Finding the biaxial strain in the (0001) plane at which GeSiC2 (P3m1) reaches a target minimum direct gap

For GeSiC2 (P3m1), we searched for the biaxial strain in the (0001) plane yielding a minimum direct gap of 3.028 eV within 0.005 eV, with each run calculated at the LDA level in SIESTA. Runs can be carried out only at -1, 0, +1 and +2 %, with no intermediate settings.

A first calculation at 0 % gives a value of 3.064 eV. This is too high, and since a single run does not show which direction to take, a second run was made at +2 %, giving 2.976 eV.

A straight line through the last two runs reaches the target at about +0.8 %. The nearest available setting is +1 %, which gives 3.027 eV. With this result inside the tolerance, the search stops, having taken three runs in total.